This search looks for the biaxial strain in the (0001) plane at which the mean nearest-neighbour distance of MgZnO2 (P3m1) hits 1.958 Å to within 0.002 Å, using rSCAN as implemented in VASP 6.6.1. The setup allows runs at -1.5, 0, +1.5 and +3 % and at nothing in between.

We start at 0 % and get 1.968 Å.
The value so far is too high. Since stretching a crystal usually moves its atoms apart, the next setting to try is -1.5 %, which gives 1.957 Å.
The result lies within the tolerance, and we stop the search at this point.